This section asks one question. What share of Nb replaced by Ti gives ZrNb3B8 (P6/mmm) a density of states near the Fermi level of 0.227 states/eV per atom, within 0.010 states/eV per atom? Runs with r2SCAN in VASP settle it. Only the settings 0, 33.3, 66.7 and 100 % are available for runs.

We start at 33.3 %. The result is 0.248 states/eV per atom. This is too high. One run does not show which way to go. So a second run is made at 66.7 %. It gives 0.197 states/eV per atom. Two neighbouring settings, 33.3 % and 66.7 %, bracket the target of 0.227 states/eV per atom. Their results both fall outside the tolerance. No other settings lie between them. The best is 33.3 %, with 0.248 states/eV per atom. Interpolating in a straight line gives about 47 %.